Objective: the number of layers at which In2SeS (R3m) has a minimum direct gap of 3.2 eV, to within 0.1 eV. Method: PBE0@PBE as implemented in GPAW 26.7.0. Geometries were taken from a preceding PBE+D3(BJ) relaxation. Calculations are available only at the following settings: 1, 2, 3 and 4 layers.

The first run, at 4 layers, gives 1.9 eV. An extreme setting was tried first. Its result was too low, which leaves only the settings on one side of it. Of these, 3 layers is run next and gives 2.1 eV.

Proceeding in the same direction to 2 layers gives 2.5 eV. The last step moved toward the target but not far enough. The next run, at 1 layer, gives 3.2 eV. The target of 3.2 eV is thus reached within tolerance after four runs.